Finding a crystal with a chosen effective hole mass among crystals that contain gallium

Our search covers 10 crystals that contain gallium. The target is an effective hole mass of 0.34 mₑ with a tolerance of 0.02 mₑ. Each step is one calculation with vdW-DF-cx in SIESTA 5.4.2.

Before we begin, it helps to see what is known. Earlier calculations give the following minimum direct gaps for the candidates.

<table>
<tr><th>candidate</th><th>minimum direct gap (eV)</th></tr>
<tr><td>GaIn3Se3S (P3m1)</td><td>0.328</td></tr>
<tr><td>GaAlN2 (Cm)</td><td>2.926</td></tr>
<tr><td>GaInSe2 (P6_3mc)</td><td>0.344</td></tr>
<tr><td>GaAlP2 (Cm)</td><td>1.654</td></tr>
<tr><td>Sc2GaInS6 (R3)</td><td>1.672</td></tr>
<tr><td>Al2Ga2InP5 (Imm2)</td><td>1.512</td></tr>
<tr><td>Ga6In2Te3Se5 (P3m1)</td><td>0.301</td></tr>
<tr><td>GaAlSb2 (Cm)</td><td>0.372</td></tr>
<tr><td>Ga3Os (P4_2/mnm)</td><td>0.860</td></tr>
<tr><td>Mg2GaCuTe4 (I-42m)</td><td>0.892</td></tr>
</table>

Among crystals that contain gallium, a larger minimum direct gap has mostly gone with a larger effective hole mass in earlier results. This helps us decide which candidate to try.

The search opens with Al2Ga2InP5, whose effective hole mass turns out to be 0.25 mₑ. The result falls short of the target. So we look for a larger minimum direct gap and take GaAlP2, with 1.654 eV. Its result is 0.34 mₑ. That is close enough to 0.34 mₑ, and the search ends with this crystal.